**Which value of the biaxial strain in its plane gives GePbSe2S2 (single layer) the required mean nearest-neighbour distance**

In this exercise we ask at which biaxial strain in its plane the mean nearest-neighbour distance of GePbSe2S2 (single layer) reaches 2.551 Å, within 0.001 Å. We answer it with PET-MAD-S 1.6 calculations in UPET. The available settings are limited to 0, +0.8, +1.6 and +2.4 %.

Run one is at +2.4 % and yields 2.567 Å.

So far the result is too high. Here it helps that stretching a crystal usually moves its atoms apart. Following that, we move to +0.8 %, which gives 2.551 Å.

That is within the tolerance of the target, so no further runs are needed.